### Screening of crystals of four elements for a chosen shear modulus

Which of 16 crystals of four elements comes to a shear modulus of 52 GPa, within 5 GPa? Calculations with PET-OMat-S in UPET 0.3.1, made one candidate at a time, answer this. Earlier calculations give the volume per atom for every candidate, as shown below.

```json
[
  {"candidate": "Ba2TiTaO6", "structure": "P4/mmm", "volume per atom (Å³)": 13.7},
  {"candidate": "Sc2GaInN4", "structure": "Cmmm", "volume per atom (Å³)": 11.6},
  {"candidate": "ZnFeCuMo", "structure": "P4mm", "volume per atom (Å³)": 13.3},
  {"candidate": "TiNbInC", "structure": "P-6m2", "volume per atom (Å³)": 15.6},
  {"candidate": "CoNi2W2Si4", "structure": "P3m1", "volume per atom (Å³)": 14.2},
  {"candidate": "Hf2CoNi3Si4", "structure": "P-4m2", "volume per atom (Å³)": 13.5},
  {"candidate": "Al2CuPSe2", "structure": "I-4m2", "volume per atom (Å³)": 21.7},
  {"candidate": "SnPbSeO2", "structure": "P4/mmm", "volume per atom (Å³)": 18.9},
  {"candidate": "CoIrRuSi6", "structure": "I4mm", "volume per atom (Å³)": 14.6},
  {"candidate": "Zr3HfNb2N6", "structure": "P3m1", "volume per atom (Å³)": 11.7},
  {"candidate": "BaSiBH", "structure": "P3m1", "volume per atom (Å³)": 16.3},
  {"candidate": "TiMnAlPt", "structure": "F-43m", "volume per atom (Å³)": 13.7},
  {"candidate": "ZrPdTe2S2", "structure": "P2/m", "volume per atom (Å³)": 24.2},
  {"candidate": "TiTaNbN3", "structure": "P-62m", "volume per atom (Å³)": 11.2},
  {"candidate": "HfTaWC3", "structure": "I4mm", "volume per atom (Å³)": 11.3},
  {"candidate": "Zr3HfCN3", "structure": "Amm2", "volume per atom (Å³)": 12.3}
]
```

In earlier results for crystals of four elements, those with a larger volume per atom mostly had a lower shear modulus. I relied on this when choosing the next candidate.

A first calculation for ZnFeCuMo gave 58 GPa.

The value was too high. Ba2TiTaO6 has a larger volume per atom (13.7 Å³) and gave 97 GPa.

Against expectation, Ba2TiTaO6 moved the value away from the target, and the volume per atom is therefore not the whole story. As the result was above the target, the next candidate needed a larger volume per atom. SnPbSeO2, with 18.9 Å³, gave 46 GPa.

This is too low, so I turned to a crystal with a smaller volume per atom: BaSiBH, whose volume per atom is 16.3 Å³. It gave 55 GPa.

This crystal is the one that was sought, and the search ended after four runs.